**The Young's modulus of crystals of three elements and a search for a set value**

There are 16 crystals of three elements to choose from. We want one with a Young's modulus of 75.15 GPa, give or take 10.00 GPa. We calculate one candidate at a time with PET-OMAD-S in UPET. For each candidate, the mean nearest-neighbour distance is already known from earlier calculations. The table shows these values.

```
candidate,structure,mean nearest-neighbour distance (Å)
NaPt2S3,R-3m,2.441
Zr2TiN3,Immm,2.193
K4H3F,Pm-3m,2.753
RbTlO2,R-3m,2.455
Al3As2P,Cc,2.400
Sc2AlGa3,R-3m,2.754
Ta2SiGe,Immm,2.577
InCuAg2,P3m1,2.726
GeSn6C5,Pmm2,2.219
Zr3WN4,P-6m2,2.201
AlIn3Sb4,P3m1,2.759
Na3SI,Pm-3m,2.847
MoGeC2,P3m1,1.979
Sc3NbN4,Pm-3m,2.208
SrZrO3,cubic perovskite,2.235
AgPtIr3,R3m,2.698
```

The choice was guided by earlier results for crystals of three elements. In that group, those with a larger mean nearest-neighbour distance mostly have a lower Young's modulus. First we calculate Zr3WN4. It gives 354.89 GPa. The value is too high, so the next crystal needs a larger mean nearest-neighbour distance. We try AlIn3Sb4 (2.759 Å) and get 53.93 GPa. A linear estimate from the last two results gives a mean nearest-neighbour distance of about 2.720 Å. InCuAg2 is the closest of the remaining candidates, with 2.726 Å. It gives 72.82 GPa. It meets the target within the tolerance. The search needed three runs to find this crystal.